This section follows a search for the biaxial strain in the (001) plane at which the volume per atom of TiNbVO6 (Cm) equals 11.88 Å³ within 0.03 Å³, using MACE-MPA-0 in MACE. The calculations can only be run at the following settings: -3, -1.5, 0, +1.5 and +3 %.

A first calculation at 0 % yields 12.18 Å³. Our current result is too high. We know from physics that stretching a crystal usually gives it more volume. This points to -3 % as the next setting, and the calculation gives 11.88 Å³. The result therefore meets the target of 11.88 Å³ within the tolerance, and we end the search.